Target band gap: a search through crystals that contain gallium

Task: find which of 12 crystals that contain gallium had a band gap of 1.15 eV, within 0.07 eV. The band gap was calculated with PBE+D3 in CP2K, one candidate at a time. The calculations started from structures already relaxed with PBEsol. Known beforehand, the mean atomic mass of each candidate is listed below.

\begin{tabular}{lr}
\hline
candidate & mean atomic mass (u) \\
\hline
Al5GaN6 (P31m) & 24.1 \\
AlGaIn2O6 (P-3m1) & 42.2 \\
AlGa4As5 (Imm2) & 68.0 \\
Ga2TeS2 (I4/mmm) & 66.2 \\
Al2Ga2AsP3 (Pm) & 45.2 \\
GaInSbAs (Pmn2\_1) & 95.3 \\
GaInSbP (Pmn2\_1) & 84.3 \\
BaLiGaP2 (I-4m2) & 55.2 \\
Ga2BiSb (R3m) & 117.5 \\
Ca2Ga2HgO6 (R-3m) & 46.9 \\
Ga2InP3 (C222) & 57.9 \\
GaIn2N3 (P3m1) & 56.9 \\
\hline
\end{tabular}

Previous results for crystals that contain gallium had shown that the band gap was mostly smaller where the mean atomic mass was higher. This was used to pick candidates.

Started with GaInSbP, which gave 0.00 eV. Since the value was too low, the next candidate needed a lower mean atomic mass. Ga2InP3, at 57.9 u, was run and gave 1.18 eV. That matched the target of 1.15 eV within the tolerance, and the search among crystals stopped here.